Selection by bulk modulus from crystals of space group P4/mmm that contain iodine

This entry searches 9 crystals of space group P4/mmm that contain iodine for a bulk modulus of 20 GPa within 1 GPa, calculating one candidate at a time by PET-OMat-S in UPET.

From earlier calculations, the candidates have the mean nearest-neighbour distances shown here.

```
candidate   mean nearest-neighbour distance (Å)
Cs2GePbI6                                3.3030
RbPbI2Br                                 3.3435
BaNa2IN                                  2.7672
SrLi4Se2I2                               2.7182
Cs2InAuI6                                3.1970
Rb2InAuI6                                3.1675
K2InAuI6                                 3.1432
Cs2LuAuI6                                3.1541
K4SrSe2I2                                3.2363
```

Among crystals of space group P4/mmm that contain iodine, a larger mean nearest-neighbour distance has mostly gone with a lower bulk modulus in earlier results. I let this guide which candidate to try.

SrLi4Se2I2 comes first and gives 22 GPa. Too high. I therefore pick BaNa2IN, whose mean nearest-neighbour distance is larger at 2.7672 Å, and obtain 26 GPa. The result for BaNa2IN moved away from the target, against the rule of thumb, so mean nearest-neighbour distance is not all that counts. I continue the search. To bring the value down I take Cs2LuAuI6, whose mean nearest-neighbour distance of 3.1541 Å is larger. It yields 11 GPa. To bring the value up I take K2InAuI6, whose mean nearest-neighbour distance of 3.1432 Å is smaller. It yields 20 GPa. So this is the crystal the search was meant to find.